## Which of the sheets that contain platinum has the ionisation energy we want?

Among 10 sheets that contain platinum, which one has an ionisation energy of 5.530 eV, within 0.090 eV? I find out with HSE06@PBE calculations in GPAW 26.7.0, one crystal at a time. Before these calculations, I relaxed the crystal structures with a different method, PBE+D3(BJ). Here is the band gap of each candidate, as known from previous calculations.

| candidate | form | band gap (eV) |
|---|---|---|
| PdPtCl4 | 2 layers | 2.44 |
| HfPtSe4 | 2 layers | 0.98 |
| PtS2 | turned 180°, S over S | 2.14 |
| HfPt2Se6 | 2 layers | 1.05 |
| PtSnS4 | 3 layers | 1.86 |
| PtO2 | parallel, O over O | 3.05 |
| HfPtS4 | 2 layers | 1.64 |
| PtSe2 | parallel, Se over a deeper Se | 0.50 |
| Hf4PtSe2S8 | single layer | 1.61 |
| PtTe2 | single layer | 0.97 |

For sheets that contain platinum, a larger band gap has mostly gone with a higher ionisation energy in earlier results, and this guides my choice. Starting with HfPtS4, I find 6.552 eV. Since the value is too high, I move to PtTe2, whose band gap is smaller at 0.97 eV. The result is 4.910 eV. The last two results, joined by a straight line, point to a band gap of about 1.22 eV. I pick HfPt2Se6, the nearest remaining candidate with 1.05 eV, which gives 5.567 eV. It matches the target of 5.530 eV within the tolerance, so this is the crystal I was looking for.